The question is at which share of Hf replaced by Zr the maximum zone-centre vibration frequency of HfO2 (P4_2/nmc) reaches 731.6 cm⁻¹, within 1.0 cm⁻¹. We answer it with r2SCAN calculations in VASP 6.6.1. For this question, the choice is limited to 0, 25, 50, 75 and 100 %, since those are the only settings at which runs are possible.

Run 1 is at 100 % and yields 702.5 cm⁻¹. Starting from an extreme setting, the first result was too low. Settings on that side are exhausted by definition, so we move inward to 75 %. The result there is 712.7 cm⁻¹. From a linear estimate through the last two points, the target should be reached at roughly 29 %. Running at the nearest setting, 25 %, gives 726.5 cm⁻¹. Drawing a straight line through the last two results, the target falls at about 7 %. The nearest setting we can use is 0 %. It gives 732.3 cm⁻¹. That meets the target within the tolerance, which ends the search after four runs.